Target for CoNi3Si2Ge2 (Pm): a mean nearest-neighbour distance of 2.344 Å, within 0.001 Å. I change the biaxial strain in the (001) plane and calculate each setting with SevenNet-0 in SevenNet. The settings open to me are -1.2, 0, +1.2 and +2.4 %, and nothing else.

At 0 % the result is 2.336 Å. Result is too low. From physics, stretching a crystal usually moves its atoms apart. Next I ran +1.2 %, and it gave 2.342 Å.

Still short of the target after a step the right way. I tried +2.4 %, further on: 2.347 Å. The search ends here. 2.344 Å lies between what +1.2 % and +2.4 % give, and there is nothing available between them. Both results are outside tolerance. Closest: +1.2 %, 2.342 Å. Linear estimate for the target: about +1.7 %.

All runs from this entry, in the order I carried them out, are in the table below.

```
strain (%)  mean nearest-neighbour distance (Å)
0                                         2.336
1.2                                       2.342
2.4                                       2.347
```